The minimum direct gap of Zn6Te2SeS3 (P3m1) as a function of biaxial strain in the (0001) plane

We determine the biaxial strain in the (0001) plane at which the minimum direct gap of Zn6Te2SeS3 (P3m1) reaches 1.267 eV, within 0.008 eV, using HSE06@PBE calculations in GPAW. The calculations start from structures previously relaxed with PBEsol. Calculations are available only at -1.6, -0.8, 0, +0.8 and +1.6 %.

Starting at 0 %, we obtain 1.234 eV. The value is too low. One run cannot indicate the direction, so we add a second run at -1.6 %, which gives 1.135 eV. The linear estimate from the last two runs places the target near +0.53 %. We run at +0.8 %, the closest available setting, and obtain 1.268 eV. This value falls within the tolerance, and no further runs are needed.